# Matching a set shear modulus among crystals that contain carbon

This search covers 17 crystals that contain carbon. It seeks a shear modulus of 174.89 GPa (tolerance 6.00 GPa) and calculates it with PET-OMat-S in UPET for one candidate at a time.

Known formation energy of the candidates, from earlier calculations, is listed below.

| candidate | formation energy (eV/atom) |
|---|---|
| ZrSi5Ge2C4 (Pmm2) | 0.140 |
| ZrHf2C2N (P3m1) | -1.316 |
| V4CN3 (Pm-3m) | -0.895 |
| Hf6C5N (C2/m) | -1.190 |
| Nb6P5C (P2/m) | -0.605 |
| Sc2Fe17C3 (R-3m) | -0.088 |
| Ge3C (P2/m) | 0.514 |
| TiNbSiC (R3m) | -0.590 |
| Hf2ZnC (P6_3/mmc) | -0.609 |
| Si4PbC5 (I-4) | 0.133 |
| Mn3Cd2Ni3C2 (P4mm) | 0.013 |
| Si4Ge3SnPbC3 (Cm) | 0.459 |
| Si5SnC4 (Cm) | 0.547 |
| SiGe2Sn3C2 (Cmm2) | 0.534 |
| TaSi4C5 (Cm) | -0.106 |
| Ti4CN3 (C2/m) | -1.578 |
| Nb3CN2 (C2/m) | -0.829 |

Among crystals that contain carbon, a higher formation energy has mostly gone with a lower shear modulus in earlier results, and the choice follows this.

For V4CN3, the first candidate, the result is 156.40 GPa.

To bring the value up, Hf6C5N follows, whose formation energy of -1.190 eV/atom is lower. Result: 177.68 GPa.

The match to 174.89 GPa identifies this crystal as the one sought. Two runs were made in all.